**Screening of crystals of space group Fd-3m by volume per atom**

Among 10 crystals of space group Fd-3m, a crystal with a volume per atom of 28.78 Å³, within 1.00 Å³, is sought. Calculations with PBE in the unnamed plane-wave code are carried out for one candidate after another.

The following table gives the known mean atomic mass of each candidate.

```json
[
  {"candidate": "Si3P4", "mean atomic mass (u)": 29.7},
  {"candidate": "Si2Ge3", "mean atomic mass (u)": 54.8},
  {"candidate": "La", "mean atomic mass (u)": 138.9},
  {"candidate": "CsV", "mean atomic mass (u)": 91.9},
  {"candidate": "Tl", "mean atomic mass (u)": 204.4},
  {"candidate": "AgB", "mean atomic mass (u)": 59.3},
  {"candidate": "As", "mean atomic mass (u)": 74.9},
  {"candidate": "CuGe", "mean atomic mass (u)": 68.1},
  {"candidate": "CdS", "mean atomic mass (u)": 72.2},
  {"candidate": "WTe", "mean atomic mass (u)": 155.7}
]
```

In the earlier results for crystals of space group Fd-3m, the volume per atom was mostly larger for crystals whose mean atomic mass is higher. This trend guided the order in which candidates were examined.

The search begins with Si3P4, which gives 17.31 Å³.

A crystal with a higher mean atomic mass is required, as the last value is too low. CdS, whose mean atomic mass is 72.2 u, yields 19.97 Å³.

The last value lies below the target. Moving to a higher mean atomic mass, CsV (91.9 u) is calculated, and 39.21 Å³ is obtained.

A straight line through the last two results puts the target at a mean atomic mass of about 81.2 u. Of the remaining candidates, As comes closest (74.9 u), and it gives 28.72 Å³.

The target of 28.78 Å³ is matched within the tolerance by this crystal, and the search was closed after four runs.